# Tuning the band gap of Al4AsP3 (Cm) by strain along [010] under uniaxial stress

Target: a band gap of 2.410 eV for Al4AsP3 (Cm), within 0.030 eV. The setting varied is strain along [010] under uniaxial stress, and the band gap is calculated with GLLB-SC using GPAW 26.7.0. Before these calculations, all structures were relaxed using r2SCAN. Only the following settings can be checked: -3.6, -2.4, -1.2 and 0 %.

The first run, at 0 %, gives 2.574 eV.

Run one was made at the end of the range and returned too high a value. That leaves settings on one side only. -2.4 % comes next and gives 2.234 eV.

On a linear estimate the target lies at about -1.2 %. Running at the nearest available setting, -1.2 %, yields 2.410 eV.

Since this is within tolerance, the search ends after three runs.

The table below gives every run from this memo, in order of execution.

<table>
<tr><th>strain (%)</th><th>band gap (eV)</th></tr>
<tr><td>0</td><td>2.574</td></tr>
<tr><td>-2.4</td><td>2.234</td></tr>
<tr><td>-1.2</td><td>2.410</td></tr>
</table>